Here the question is which of 13 crystals of space group P-4m2 gives a band gap of 1.07 eV. A deviation of 0.08 eV is allowed. The band gap is calculated candidate by candidate, using PBE in the unnamed plane-wave code. We start from known values. Earlier calculations give the formation energy of all candidates, listed here.

```
candidate,formation energy (eV/atom)
HfSn3O8,-1.944
K2Cd2I3Cl3,-1.202
YGaN2,-0.761
AlInAsP,-0.377
Zr2HfTiO8,-3.235
Al6BiSb5,-0.131
MgMnS2,-1.033
MgMnSe2,-0.853
LaTaO4,-2.882
V3Mn3Ga2N2,-0.472
ScTaO4,-3.032
MgMnTe2,-0.505
YTaO4,-3.027
```

Earlier results cover crystals of space group P-4m2. In them, the band gap is mostly smaller where the formation energy is higher. This helps decide which candidate to try. First comes AlInAsP. Its result is 0.85 eV. The result is below the target. A crystal with a lower formation energy is needed. YGaN2 has a formation energy of −0.761 eV/atom, and it gives 0.40 eV. YGaN2 shows the limits of the guide. Its result is further from the target. The formation energy does not explain everything. The search goes on. To bring the value up, we take HfSn3O8, which has a lower formation energy (−1.944 eV/atom). This gives 1.21 eV. That is too high. So the next crystal should have a higher formation energy. The choice is K2Cd2I3Cl3, with a formation energy of −1.202 eV/atom. It gives 1.09 eV. This crystal meets the target of 1.07 eV. The search is complete.